The task is to find a crystal with a minimum direct gap of 1.5 eV, within 0.1 eV, among 8 crystals of space group Amm2. Calculations run one by one with LDA in the unnamed code. Earlier calculations give the formation energy for every candidate. These values are listed here.

```
candidate    formation energy (eV/atom)
NaTaO3                           −2.922
La2I3Cl3                         −2.263
LiTaO3                           −2.900
NaLaZr2O6                        −3.470
La2I3F3                          −2.964
La2I3Br3                         −2.136
TaPb2BiO6                        −1.904
Cs2Nb2I3Br3                      −1.304
```

Earlier results for crystals of space group Amm2 show a trend. Those with a higher formation energy mostly have a smaller minimum direct gap. This guides the choice of the next candidate. Candidate 1 is NaLaZr2O6. The calculated minimum direct gap is 3.6 eV. That is too high. Next comes a crystal with a higher formation energy: TaPb2BiO6, at −1.904 eV/atom. It gives 1.6 eV. This is the crystal that was looked for. The search ends here.